## Setting the density of HfTiW2O8 (P2/m) by biaxial strain in the (001) plane

Target: a density of 9.00 g/cm³ for HfTiW2O8 (P2/m), to within 0.01 g/cm³, by varying the biaxial strain in the (001) plane. Calculations were done with PBEsol in VASP. The settings open to us are limited to -2.4, -1.2, 0, +1.2 and +2.4 %.

The first run, at 0 %, gives 8.84 g/cm³. At this stage the value is too low. Given that stretching a crystal usually lowers its density, the next setting is -1.2 %, at 8.91 g/cm³.

Drawing a straight line through the last two results suggests about -2.7 %. The nearest setting we can use is -2.4 %, giving 9.00 g/cm³. Close enough to 9.00 g/cm³, so the search is complete.

The runs described above are listed below in the order in which they were carried out.

| strain (%) | density (g/cm³) |
|---|---|
| 0 | 8.84 |
| -1.2 | 8.91 |
| -2.4 | 9.00 |